**Searching crystals that contain indium for a target effective hole mass**

The search covers 10 crystals that contain indium and looks for an effective hole mass of 0.09 mₑ ± 0.02 mₑ. Each candidate gets its own PBEsol calculation in VASP. Earlier calculations give the minimum direct gap of each candidate:

```
candidate          minimum direct gap (eV)
InB4Sb4P (I-4)                       1.074
Al3InAs3P (Pm)                       1.185
Sc2GaInN4 (R-3m)                     2.204
AlIn2As3 (Cm)                        0.298
Lu2InN3 (I4/mmm)                     0.787
In2HgS4 (I-4)                        1.065
In4SeS3 (Pm)                         1.341
ZnIn2Te4 (I-4)                       0.846
Sc2AlInO6 (P-6m2)                    2.715
Al2GaIn4P7 (R3m)                     0.833
```

Among crystals that contain indium, earlier results show that a larger minimum direct gap mostly goes with a larger effective hole mass. This guides the choice. The search begins with Al2GaIn4P7, whose effective hole mass is 0.22 mₑ. Since the value is too high, we choose Lu2InN3, whose minimum direct gap is smaller at 0.787 eV. Its result is 0.33 mₑ. For Lu2InN3, the value moves the wrong way. The minimum direct gap alone does not settle the outcome. Since the value is too high, we choose AlIn2As3, whose minimum direct gap is smaller at 0.298 eV. Its result is 0.08 mₑ. The result matches the target of 0.09 mₑ within the tolerance. This is the crystal the search looks for.